The aim was to identify the biaxial strain in the (001) plane at which ZnCu2GeSe4 (I-42m) has a mean nearest-neighbour distance of 2.4170 Å, within 0.0010 Å. To this end, r2SCAN calculations were carried out with the unnamed code. No runs are possible at settings other than -2, -1, 0, +1 and +2 %.

A first run at 0 % gave 2.4054 Å.

The value obtained so far was too low. Since stretching a crystal usually moves its atoms apart, the search moved to +2 %, which gave 2.4171 Å.

Agreement within the tolerance was thereby reached after two runs, and the search was ended.